### Screening crystals of space group P-3m1 for a target band gap

Search among 13 crystals of space group P-3m1 for a band gap of 5.00 eV (tolerance 0.06 eV). Each candidate run separately, r2SCAN+D3(BJ) in GPAW. Mean atomic mass is available for every candidate:

| candidate | mean atomic mass (u) |
|---|---|
| CaZn2P2 | 46.6 |
| NbMoS4 | 52.8 |
| TaWSe4 | 113.4 |
| Ga2TeSe | 86.5 |
| HfSnSe4 | 102.2 |
| PtTeSe | 133.9 |
| Mo2SeS3 | 61.2 |
| SnTeSe | 108.4 |
| ReSeS | 99.1 |
| GaInS2 | 62.2 |
| Mg2H2O3 | 14.1 |
| Hf2TiSe6 | 97.6 |
| CaZn2As2 | 64.1 |

Among crystals of space group P-3m1, those with a higher mean atomic mass have mostly had a smaller band gap in earlier results, so the search uses mean atomic mass as a guide. The first candidate, CaZn2P2, gives 1.10 eV. Below target, so lower mean atomic mass next: Mg2H2O3, mean atomic mass 14.1 u, gives 4.98 eV. That meets the target of 5.00 eV, so this crystal is the one looked for. Stopped after two runs.